Target: a Fermi velocity of 4.53 ×10⁵ m/s, within 0.20 ×10⁵ m/s. Candidates: 13 crystals that contain tungsten. Method: PBE in VASP, one candidate at a time. Structure relaxation was done with PBEsol prior to the calculations listed here.

The table lists the mean atomic mass of each candidate. These values are already known.

```
candidate,structure,mean atomic mass (u)
NbW2Mo,Cmm2,139.13
WGe2,I4/mmm,109.70
WSiC2,R3m,58.99
TiCuAgW,P4mm,100.78
WMo2,Fmmm,125.25
RuWGe2,Heusler,107.54
TiRu2W,P4/mmm,108.46
IrWGe2,Heusler,130.33
CoNi2W,F-43m,90.04
TaWC2,R-3m,97.20
NbW,Cmmm,138.37
TaWMo2,Heusler,139.17
TaWMo,I4mm,153.58
```

The search relies on a rule for crystals that contain tungsten. From earlier results, those with a higher mean atomic mass mostly show a higher Fermi velocity. First candidate: IrWGe2. Result: 4.96 ×10⁵ m/s. Above the target, so we move to a lower mean atomic mass. WGe2 has 109.70 u and gives 4.58 ×10⁵ m/s. This is the one that was looked for. The search stops after two runs.